Identifying a crystal with the required density among crystals of two elements

The aim is to identify which of 11 crystals of two elements has a density of 14.1 g/cm³, within 0.4 g/cm³. The density is calculated for one candidate at a time, using PBE in VASP.

The known values of mean atomic mass for the candidates are given below.

| candidate | mean atomic mass (u) |
|---|---|
| Si3Br (Fd-3m) | 41.04 |
| W2Sn (P4/mmm) | 162.13 |
| Ge2Sn (I4/mmm) | 87.99 |
| Ta3As4 (Im-3m) | 120.36 |
| MoBi (zinc blende) | 152.47 |
| HfS4 (F-43m) | 61.35 |
| Ti4C (P-43m) | 40.70 |
| AlH3 (I4_1/amd) | 7.50 |
| AgBi (rock salt) | 158.43 |
| ScPb (WC type) | 126.08 |
| ReB6 (R-3m) | 35.87 |

Previous calculations on crystals of two elements show a tendency for the density to be higher when the mean atomic mass is higher. This tendency informs the choice of the next candidate.

The search begins with AlH3. Its density is calculated to be 1.3 g/cm³.

This is too low, so a crystal with a higher mean atomic mass is chosen next: W2Sn, with a mean atomic mass of 162.13 u. It gives 14.1 g/cm³.

This crystal is therefore the one sought, and the search ends after two runs.